Calculations with PBE+D3(BJ) in VASP are used to determine the share of Cl replaced by Br at which the formation energy of TiCl4 (P2/c) equals -1.454 eV/atom, within 0.010 eV/atom. Calculations are available only at the following settings: 0, 37.5, 50, 75 and 100 %.

The search starts at 0 %, with a result of -1.654 eV/atom.

The first run used the extreme setting at one end of the available range, and its value was already too low. Only settings on one side of it could therefore raise the value, and the next run used 37.5 %, which gave -1.556 eV/atom.

The linear estimate from the last two runs is about 77 %. The run is made at 75 %, the nearest available setting, and gives -1.459 eV/atom.

The deviation from the target is within the tolerance. The search therefore ends.